Our task is to find the biaxial strain in the (001) plane that brings the band gap of AlInO3 (Cm) to 4.322 eV, within 0.009 eV. Each trial is a calculation with PBE0@PBE, run in GPAW 26.7.0. Before these calculations, each structure had been relaxed with PBEsol. Runs can only be made at -3, -2, -1 and 0 %.

A first calculation at 0 % gives 4.349 eV. The first setting tried was the outermost one available. The value it produced was too high. Only one direction is left open. The next run uses -1 % and returns 4.318 eV. The result lies within the tolerance, so no further runs are needed.